Finding the pressure that gives BiClO (P4/nmm) a target maximum zone-centre phonon frequency without LO shift

The target is a maximum zone-centre phonon frequency without LO shift of 483 cm⁻¹ (within 1 cm⁻¹) for BiClO (P4/nmm). Calculations with PBE+D3(BJ) in VASP 6.6.1 locate the required pressure. Within this study, simulations are restricted to 0, 2, 4, 6 and 8 GPa.

Starting from 0 GPa, the result is 466 cm⁻¹. Starting from the outermost setting produced a result that was too low. This leaves one side of the range, and 4 GPa is tried next, giving 476 cm⁻¹. Next comes 6 GPa, the setting closest to the linear estimate of about 6.8 GPa. It gives 483 cm⁻¹. Since this matches the target of 483 cm⁻¹ within the tolerance, no further runs are needed.